This section finds the pressure giving Zn3Al2Pd3 (Pmm2) a lattice parameter c of 4.90 Å, within 0.01 Å, using PET-OMat-S calculations in UPET. The permitted settings are 0, 3, 6, 9 and 12 GPa. No other values can be requested.

At 0 GPa, the first calculation yields 4.95 Å.

3 GPa is chosen next. The value so far is too high, and pressure usually shortens the lattice parameters. The run with 3 GPa gives 4.90 Å.

The result matches 4.90 Å within the tolerance. The search ends after two runs.